Here we look for a crystal among 10 crystals that contain aluminium with a band gap of 2.68 eV, within 0.05 eV, calculating the band gap with revPBE in GPAW candidate by candidate. The structures used here come from an earlier relaxation with PBE.

Each candidate's mean atomic mass is already available, as listed here.

```
candidate            mean atomic mass (u)
YAlN2 (I4_1/amd)                     36.0
Al4Sb3As (P-4m2)                     68.5
ScAlIn2N4 (Cmmm)                     44.7
Y3AlGa3InN8 (Pm)                     45.6
AlCoRuSn (P4mm)                      76.4
TiNbAl2Ru4 (P4/mmm)                  74.9
AlGaCoRu (P4mm)                      64.2
AlCuTe2 (I-42d)                      86.4
LaAl2BiO6 (R32)                      49.8
AlGa2InSb4 (P-4m2)                   96.0
```

Earlier results for crystals that contain aluminium show that those with a higher mean atomic mass mostly have a smaller band gap, which helps guide the choice.

Starting with AlCuTe2, the calculation gives 1.03 eV. That is below the target. Next comes LaAl2BiO6, with a lower mean atomic mass of 49.8 u, and it gives 2.70 eV. This crystal is within the tolerance, and the search is complete.